Goal: find the strain along [001] under uniaxial stress that gives TiRh (P4/mmm) a density of 8.45 g/cm³, to within 0.01 g/cm³. Each run is an r2SCAN calculation in VASP. We can only run the calculations at -3, -1.5, 0, +1.5 and +3 %.

First run: -1.5 %, giving 8.49 g/cm³. So far the result is too high. We know that stretching a crystal usually lowers its density. This points to 0 %, which gives 8.48 g/cm³. A straight line through the last two points gives about +4.5 %. The nearest available setting is +3 %. It yields 8.40 g/cm³. From the last two runs, a straight line hits the target at roughly +1.1 %. At +1.5 %, the closest setting, the result is 8.45 g/cm³. The value is close enough. The search ends after four runs.